Target: a band gap of 0.374 eV, within 0.060 eV. Candidates: 10 films with (100) faces. Method: PBEsol in GPAW, one candidate per run.

Earlier calculations provide the following values of mean nearest-neighbour distance.

| candidate | crystal structure | film | mean nearest-neighbour distance (Å) |
|---|---|---|---|
| ZrCuSiP(100) | P4/nmm | 7.1 Å | 2.4179 |
| TeSe5(100) | C2 | 15.8 Å | 2.4500 |
| V2Al5(100) | P4/mbm | 13.4 Å | 2.6367 |
| BaZnAsF(100) | P4/nmm | 6.3 Å | 2.4960 |
| ZrGe(100) | Pnma | 10.5 Å | 2.6527 |
| CoNiCuRu(100) | I-4m2 | 7.1 Å | 2.4129 |
| Al2InP3(100) | I-4m2 | 4.0 Å | 2.3321 |
| MgZn4S5(100) | I-4 | 17.1 Å | 2.2759 |
| CaMn2Ge2(100) | I4/mmm | 5.9 Å | 2.5170 |
| Cd3SeS2(100) | Imm2 | 8.4 Å | 2.4883 |

For films with (100) faces, mean nearest-neighbour distance and band gap mostly move in opposite directions in earlier results. A larger mean nearest-neighbour distance therefore suggests a smaller band gap. A first calculation, for CaMn2Ge2(100), gives 0.000 eV. Below the target, the search moves to a smaller mean nearest-neighbour distance and takes TeSe5(100) (2.4500 Å). This gives 0.348 eV. This crystal matches the target of 0.374 eV. No further candidates are needed.